We search for the biaxial strain in the (0001) plane at which the mean nearest-neighbour distance of GeSn3Te3Se (R3m) reaches 2.8605 Å within 0.0020 Å, computing each run with PBEsol in CP2K. We restrict the calculations to the settings -3, -2, -1 and 0 %, since the setup admits no others.

The first run, at 0 %, gives 2.8905 Å. The current value is too high. Since stretching a crystal usually moves its atoms apart, the search moves to -2 %, which gives 2.8738 Å.

The last two runs define a line that meets the target at roughly -3.6 %. We take the nearest setting, -3 %, and get 2.8595 Å. With this result inside the tolerance around the target of 2.8605 Å, the search concludes after three runs.